The target is a volume per atom of 10.3 Å³, within 0.2 Å³, and the candidates are 10 crystals that contain molybdenum. Calculations with PBEsol in the unnamed code are run for one of them at a time. We already know the mean atomic mass of all candidates, as follows.

```
candidate  structure  mean atomic mass (u)
ZrWMoN3         Imm2                    69
ZrVMoN3         Imm2                    47
VMoN2          P-6m2                    44
NbMo       CsCl type                    94
TiMo          P4/nmm                    72
TaMo       CsCl type                   138
V2Mo          I4/mmm                    66
HfWMoN3         Imm2                    83
MoB         I4_1/amd                    53
Ta3Mo          Fm-3m                   160
```

Earlier results for crystals that contain molybdenum show that those with a higher mean atomic mass mostly have a larger volume per atom, and this guides the choice.

1. The first candidate is V2Mo, and its volume per atom comes out as 13.6 Å³.
2. We are above the target, so we move to a lower mean atomic mass and take VMoN2 (44 u). The result is 9.1 Å³.
3. That is too low, so we turn to a crystal with a higher mean atomic mass: MoB, whose mean atomic mass is 53 u. It gives 10.2 Å³.

So this is the crystal in question, and no further candidates need to be checked.